## A search for a set density across crystals that contain iridium

The task is to find which of 11 crystals that contain iridium has a density of 8.7 g/cm³, within 0.3 g/cm³. We calculate the density one candidate at a time with PBEsol in VASP. The following table gives the mean atomic mass of every candidate.

```
candidate	structure	mean atomic mass (u)
La3Fe4Ir4B6	Fmm2	86.7
LiAuIr	Imma	132.0
Sc3AgIr2	P-3m1	104.5
Co6PdIr3	Pm	103.7
Ga4Co3Ir	Im-3m	81.0
Ti2Ta2NbIr5	P4/mmm	151.2
BaIr2B2	I4/mmm	108.7
Al3Cu2Ir	P4/mmm	66.7
LaIr2	cubic Laves	174.5
PtIr3	Imm2	192.9
TiIrSi4	Amm2	58.7
```

Earlier results show a trend within crystals that contain iridium. A higher mean atomic mass mostly comes with a higher density, which points to the next candidate.

1. We start with La3Fe4Ir4B6, which gives 11.2 g/cm³.
2. That is too high, so the next candidate has a lower mean atomic mass: TiIrSi4, at 58.7 u. It gives 7.2 g/cm³.
3. Fitting a straight line to the last two points gives a mean atomic mass of roughly 69.2 u. Of the remaining crystals, Al3Cu2Ir comes closest at 66.7 u. It yields 8.5 g/cm³.

The result lies within the tolerance, so this is the crystal we look for, found after three runs.